# A search for volume per atom among crystals that contain titanium

This search uses r2SCAN+rVV10 in VASP to calculate the volume per atom of 12 crystals that contain titanium, one at a time, until one comes to 9.488 Å³ within 0.600 Å³.

Here is the mean atomic mass of every candidate, which is known beforehand.

```
candidate   structure  mean atomic mass (u)
TiAl            P-3m1                  37.4
HfTiSe4         P-3m1                  90.4
Ti3WSi4          Pmmm                  55.0
HfTiN2         P4/mmm                  63.6
TiO2           P2_1/c                  26.6
TiNb3N4          R-3m                  47.8
TiMoTe2S2       P-6m2                  77.2
ZrTi2Si2Ge       Cmmm                  52.6
TiAl2W         P4/mmm                  71.4
TiMoN2          P-3m1                  43.0
TiTeSe           P3m1                  84.8
Zr3TiO8         I-42m                  37.5
```

Previous results for crystals that contain titanium point to a simple pattern. Where the mean atomic mass is higher, the volume per atom is mostly larger as well, and the search follows that.

The search opens with TiNb3N4, and the result is 10.383 Å³. Above target. Next is TiMoN2, chosen for its lower mean atomic mass (43.0 u), and it gives 9.780 Å³. That matches 9.488 Å³ closely enough, so this crystal is the one.